PET-OMat-S+D3(BJ) calculations in UPET 0.3.1 are used to identify, among 12 crystals of space group P1, a crystal whose transverse speed of sound equals 2.13 km/s within 0.08 km/s. One candidate is calculated at a time.

The mean atomic mass of each candidate, known beforehand, is listed below.

```
candidate	mean atomic mass (u)
Ga4Te5Se	99.59
ScAl2Ga2N5	30.84
GaIn3S6	60.65
Cd2GeSnAsP3	73.00
TaNbSb2	129.34
Mg4SiGeSn2N8	34.21
Mg3Zn3Hg2Se4S4	69.65
Mg2Cd2HgTe2Se3	96.61
Mg5ZnHg2Se4S4	64.51
Ta3VO10	53.84
Ga3InS6	51.63
In7Sb3As3P	101.77
```

In previous results for crystals of space group P1, the mean atomic mass and the transverse speed of sound tend to move in opposite directions, so a higher mean atomic mass is taken to indicate a lower transverse speed of sound when candidates are selected. The search begins with Ga4Te5Se, for which a transverse speed of sound of 1.80 km/s is calculated. A lower mean atomic mass is sought next because the value is too low, and Mg2Cd2HgTe2Se3, with a mean atomic mass of 96.61 u, gives 1.55 km/s. This result for Mg2Cd2HgTe2Se3 runs counter to the rule of thumb, so the mean atomic mass cannot be the sole determining factor. The search continues with the remaining candidates. As the result is too low, Mg3Zn3Hg2Se4S4 is calculated next, its mean atomic mass of 69.65 u being lower. It yields 1.99 km/s. Linear estimation based on the last two results indicates a mean atomic mass of roughly 61.07 u. The candidate nearest to this, GaIn3S6 at 60.65 u, results in 2.09 km/s. The target of 2.13 km/s is thus met by this crystal, and no further candidates were examined.